The question here is at which biaxial strain in the (0001) plane the volume per atom of Si6GeC (R3) comes within 0.03 Å³ of 15.70 Å³. I answered it with r2SCAN calculations in VASP. The answer has to come from runs at -3, -2, -1 and 0 %, as I cannot run at any other setting.

I started at 0 %, which gives 16.08 Å³. So far the value is too high. Since stretching a crystal usually gives it more volume, I moved to -2 %, which gives 15.69 Å³. The result meets the target of 15.70 Å³ within the tolerance, so the search ends after two runs. An interpolation between the runs gives about -1.95 % for exactly 15.70 Å³.